Sought: the strain along [010] under uniaxial stress that brings the mean nearest-neighbour distance of NbW3Si8 (Cmmm) to 2.620 Å, within 0.001 Å. Each run uses MACE-MPA-0 in MACE. The choice is limited to -1, 0, +1 and +2 %, since calculations are possible at these settings and at no others.

First, 0 %: the run gives 2.618 Å. It is known that stretching a crystal usually moves its atoms apart. Because the current value is too low, the next run used +2 % and obtained 2.623 Å. A straight line through the last two runs reaches the target at about +0.8 %. The nearest available setting, +1 %, gives 2.620 Å. This is within the tolerance. The search is complete after three runs.